The volume per atom of Mn2TeSe (P-6m2) should come to 21.34 Å³, within 0.03 Å³. Runs with PET-OMat-S in UPET 0.3.1 search for the biaxial strain in the (11-20) plane that gives it. We can run at -1, -0.5, 0, +0.5 and +1 % only.

Starting at +1 % gives 21.51 Å³. The value so far is too high. Since stretching a crystal usually gives it more volume, the next run uses +0.5 %, which gives 21.35 Å³. This meets the target of 21.34 Å³ within tolerance, and no further runs are needed.